Suppose we need the band gap of Mg2ZnCl6 (C2/m) to be 5.28 eV, within 0.02 eV. We find the biaxial strain in the (001) plane that achieves this by calculating with r2SCAN+D3(BJ) in VASP 6.6.1 at one setting after another. Keep in mind that a different method, PBE+D3(BJ), was used to relax the crystal structures before these calculations were done. Keep in mind that the search is limited to the settings -2, -1, 0, +1 and +2 %, because runs can only be carried out at these.

To start, we try 0 %, which gives 5.37 eV.

This is too high, and a single run does not tell us which way to go. So we make a second run, at +1 %, which gives 5.28 eV.

This meets the target within the tolerance, and the search stops here. All together, two runs were made.